The aim was to identify, among 10 crystals of three elements, a crystal whose volume per atom equals 22.333 Å³ to within 0.400 Å³. Calculations at the rVV10 level were run with the unnamed code for one candidate at a time. The mean atomic mass, already known for each candidate, is listed in the following table.

| candidate | mean atomic mass (u) |
|---|---|
| Pb3TeO6 (Cmcm) | 84.52 |
| Ge2TeSe (P2/m) | 87.96 |
| GeSnO2 (Cm) | 55.83 |
| ZnPbSe2 (P6_3mc) | 107.63 |
| Cd2SeS (P4/mmm) | 83.96 |
| W4Te5S3 (P3m1) | 122.46 |
| Ge3SnO4 (I4mm) | 50.07 |
| W2TeSe3 (P-3m1) | 122.03 |
| W2TeSe3 (Imm2) | 122.03 |
| HfPtS4 (P2/m) | 83.64 |

For crystals of three elements, it was found earlier that the volume per atom is mostly larger where the mean atomic mass is higher. This trend is used in selecting candidates.

1. W4Te5S3 was calculated first, yielding a volume per atom of 23.211 Å³.
2. A result above the target was obtained, so W2TeSe3 (P-3m1) was selected, having a lower mean atomic mass of 122.03 u. The calculation gave 22.627 Å³.

This crystal is therefore the one that was sought, and the search is ended.